# Setting the volume per atom of TaWSe2S2 (P3m1) through the biaxial strain in the (0001) plane

Target: a volume per atom of 19.813 Å³ for TaWSe2S2 (P3m1), within 0.100 Å³. The setting varied is biaxial strain in the (0001) plane, and each run is carried out with PBE+D3(BJ) in GPAW. No intermediate settings are available, as runs are limited to -3, -1.5, 0, +1.5 and +3 %.

We start at 0 %, which gives 19.265 Å³. Because stretching a crystal usually gives it more volume and the current value is too low, the workflow selects +1.5 % as the next setting. It returns 19.768 Å³. This meets the target of 19.813 Å³ within the tolerance, which concludes the search.